### Exercise: screening crystals of space group Cm for a chosen shear modulus

The task is to find, among 10 crystals of space group Cm, a crystal whose shear modulus is 29.3 GPa within 0.6 GPa. I run Stillinger-Weber in LAMMPS 22 Jul 2025 for one candidate after another. Here is the mean nearest-neighbour distance of each candidate, as known from previous calculations.

| candidate | mean nearest-neighbour distance (Å) |
|---|---|
| Zn3HgTeSe3 | 2.5085 |
| Zn5HgTe5S | 2.5665 |
| Hg7Te5Se2 | 2.7154 |
| Cd6Te2SeS3 | 2.5907 |
| Zn3HgTeS3 | 2.4318 |
| ZnCd2Te3 | 2.7089 |
| Hg6TeSe2S3 | 2.5748 |
| Zn3CdTeSe2S | 2.4643 |
| Zn2CdHg3Te3S3 | 2.5041 |
| Hg4Te3Se | 2.7175 |

Among crystals of space group Cm, earlier results show that a larger mean nearest-neighbour distance mostly comes with a lower shear modulus. So I use the mean nearest-neighbour distance to decide which candidate to try.

I begin the search with Hg6TeSe2S3 and obtain 19.7 GPa. I need a higher value, so I go to a crystal with a smaller mean nearest-neighbour distance. For Zn3HgTeS3, with 2.4318 Å, I get 29.1 GPa. This is the crystal I was after, which ends the search.